Using share of S replaced by Te to steer CaS (rock salt) toward a chosen lattice parameter a

The aim is to find the share of S replaced by Te at which CaS (rock salt) has a lattice parameter a of 6.00 Å, to within 0.03 Å. The runs use PBEsol in VASP 6.6.1. Only the settings 0, 25, 50, 75 and 100 % are available, so the search is limited to these values.

We start at 75 % and get 6.16 Å. Since the value is too high and one run cannot tell the direction, we also run at 100 %. The result is 6.30 Å. Following a straight line through the two latest results, the target should lie near 46 %. The run at 50 %, the nearest setting, gives 6.01 Å. That result is close enough to the target of 6.00 Å, and we stop after three runs.